Adjusting the pressure to set the minimum direct gap of Ba3ZrTi2O9 (Pmm2)

We sought the pressure at which Ba3ZrTi2O9 (Pmm2) had a minimum direct gap of 2.332 eV, within 0.008 eV, and answered the question with PBEsol in VASP. No settings other than 0, 2.5, 5 and 10 GPa could be used for the runs.

The first run, at 5 GPa, gave 2.449 eV. As the result lay above the target and the direction was not yet known, a second run was made at 0 GPa. This gave 2.495 eV. Since the last step had gone in the wrong direction, 10 GPa, on the other side, was taken next. It gave 2.335 eV. This result met the target of 2.332 eV within the tolerance, which ended the search after three runs.